### Search among gold vacancies in crystals that contain gold for a target defect formation energy

Which of 11 gold vacancies in crystals that contain gold has a defect formation energy of 0.47 eV, within 0.02 eV? Candidates are run in turn with PBE in the unnamed plane-wave code.

Earlier calculations give the following values of outward shift of the neighbours for the candidates.

```
candidate   crystal structure                                                                 defect  mean outward shift of neighbours (Å)
SrAu5                  P6/mmm                             Au vacancy (8-fold site), cell of 53 atoms                                -0.075
Au                        hcp                                           Au vacancy, cell of 35 atoms                                -0.053
AgAu7                   Fm-3m                           Au vacancy (next to 12 Au), cell of 31 atoms                                -0.059
Ga2InAu2             P6_3/mmc                                           Au vacancy, cell of 29 atoms                                -0.172
Au3Pt5                 I4/mmm                   Au vacancy (next to 4 Au and 8 Pt), cell of 31 atoms                                -0.063
NaAu2                I4_1/amd  Au vacancy, −0.5% biaxial strain in the (001) plane, cell of 23 atoms                                -0.018
CuAuSn2                 P-6m2                                           Au vacancy, cell of 31 atoms                                -0.117
La2Au5Pd5               P-3m1                             Au vacancy (8-fold site), cell of 35 atoms                                -0.129
InAu7O4                  C2/m                             Au vacancy (site 4 of 4), cell of 35 atoms                                -0.016
Cu3AuSn4                 P2/m                                           Au vacancy, cell of 31 atoms                                -0.137
CuAgAu3Sn3                 Pm                             Au vacancy (site 3 of 3), cell of 31 atoms                                -0.234
```

Among gold vacancies in crystals that contain gold, a larger outward shift of the neighbours has mostly gone with a lower defect formation energy in earlier results, and the search uses this to choose the next candidate.

The search begins with the Au vacancy in CuAgAu3Sn3, for which the result is 0.87 eV. Above target. The next candidate, the Au vacancy in Ga2InAu2, has a larger outward shift of the neighbours of -0.172 Å and returns 1.27 eV. Against the rule of thumb, the result for the Au vacancy in Ga2InAu2 increased the distance to the target. Outward shift of the neighbours does not account for everything, so further candidates are calculated. Since the result is above target, the Au vacancy in Au is chosen for its larger outward shift of the neighbours of -0.053 Å. It gives 0.44 eV. By a linear estimate the target corresponds to an outward shift of the neighbours of about -0.057 Å. The nearest remaining candidate, the Au vacancy in AgAu7 (-0.059 Å), gives 0.46 eV. This crystal meets the target, and no further candidates need to be checked.